For MoTe2 (single layer), the aim was to find the biaxial strain in its plane at which the mean nearest-neighbour distance came to 2.7554 Å, to within 0.0010 Å. This was done by calculations with PBE, using SIESTA. No settings other than -3, -1.5, 0, +1.5 and +3 % could be used for the runs.

The search began at 0 %, where the value came out at 2.7704 Å. Because stretching a crystal usually moves its atoms apart, and the value up to this point was too high, −3 % was taken as the next setting. It yielded 2.7552 Å. With this value inside the tolerance, the search was complete after two runs.